### Searching crystals of the CsCl type for a target elastic constant C44

The goal is to find, among 12 crystals of the CsCl type, one with an elastic constant C44 of 46.7 GPa ± 3.0 GPa. Each candidate is calculated with PBE in GPAW.

The mean nearest-neighbour distance of each candidate is known from earlier calculations:

\begin{tabular}{lr}
\hline
candidate & mean nearest-neighbour distance (Å) \\
\hline
HfRu & 2.81 \\
AgPb & 3.17 \\
LuAg & 3.09 \\
KCl & 3.31 \\
LuAu & 3.06 \\
FePd & 2.64 \\
CeMg & 3.33 \\
YHg & 3.23 \\
YCu & 3.02 \\
CuHg & 2.80 \\
WMo & 2.75 \\
ScCd & 3.06 \\
\hline
\end{tabular}

The choice of candidate follows a trend seen in earlier results for crystals of the CsCl type: a larger mean nearest-neighbour distance mostly comes with a lower elastic constant C44.

The first candidate is WMo, with an elastic constant C44 of 124.2 GPa.

Since the value is too high, we choose CeMg, whose mean nearest-neighbour distance is larger at 3.33 Å. The result is 45.0 GPa.

This crystal matches the target of 46.7 GPa, and the search ends after two runs.